Among 8 crystals that contain aluminium, I want one whose shear modulus is 112 GPa, within 3 GPa. I run PBEsol in the unnamed code, one candidate after another. Each candidate's formation energy, taken from earlier calculations, is shown below.

```json
[
  {"candidate": "AlAs (wurtzite)", "formation energy (eV/atom)": -0.434},
  {"candidate": "Al2Ir (P-62m)", "formation energy (eV/atom)": -0.755},
  {"candidate": "TaAl2Ru3 (P4/mmm)", "formation energy (eV/atom)": -0.650},
  {"candidate": "Zr2HfAlN (Cmcm)", "formation energy (eV/atom)": -1.054},
  {"candidate": "Al3NiCuRu (P4mm)", "formation energy (eV/atom)": -0.546},
  {"candidate": "Al2In4P3N3 (Cm)", "formation energy (eV/atom)": -0.209},
  {"candidate": "YSc3Al2N6 (C2/m)", "formation energy (eV/atom)": -1.626},
  {"candidate": "Zn2AlAgSe4 (I-42m)", "formation energy (eV/atom)": -0.614}
]
```

Previous results for crystals that contain aluminium link formation energy and shear modulus. Those with a higher formation energy mostly have a lower shear modulus, and I choose on that basis.

I begin with Zn2AlAgSe4 and get a shear modulus of 24 GPa. Below target. The next choice is YSc3Al2N6, with a lower formation energy of -1.626 eV/atom, giving 139 GPa. The result is above the target, so the next pick has a higher formation energy. That is Zr2HfAlN, with -1.054 eV/atom, and it gives 95 GPa. The search did not find the crystal. I expect its formation energy to be between -1.626 eV/atom and -1.054 eV/atom, given the results so far and the rule that guided the search. No untried candidate lies in that window. The nearest was Zr2HfAlN, at 95 GPa.